Calculations with PBE in the unnamed plane-wave code are made for one candidate after another, to find which of 12 crystals of space group I-4 has a volume per atom of 13.2 Å³ within 0.6 Å³. The mean atomic mass is already known for each candidate and is listed below.

| candidate | mean atomic mass (u) |
|---|---|
| AlGaAg2Se4 | 79 |
| LiIn2CuSe4 | 77 |
| AlInCu2Se4 | 73 |
| Ni3P | 52 |
| AlCuSiSe4 | 62 |
| ScGaIn2N4 | 50 |
| Pt3P | 154 |
| BaSrRuSnO6 | 54 |
| GaInAg2Se4 | 90 |
| ZrGeSn2O8 | 44 |
| Zn4SiGeO8 | 35 |
| BaSrRuPbO6 | 63 |

Within crystals of space group I-4, earlier data show that crystals with a higher mean atomic mass mostly also have a larger volume per atom. This is used to direct the search.

First, GaInAg2Se4 is calculated, giving 27.3 Å³. The result exceeds the target, so the search turns to a lower mean atomic mass. With Zn4SiGeO8, whose mean atomic mass is 35 u, the value is 12.2 Å³. A linear estimate places the target at a mean atomic mass of about 39 u. Among the remaining candidates, ZrGeSn2O8 is nearest with 44 u, and its result is 11.3 Å³. The result for ZrGeSn2O8 does not follow the rule of thumb and lies further from the target. Factors other than the mean atomic mass must matter, so the search is continued. Since the result is too low, BaSrRuSnO6 is chosen next for its higher mean atomic mass of 54 u. The result is 13.6 Å³. This lies within the tolerance of the target, and the crystal is the one looked for. The search ends after four runs.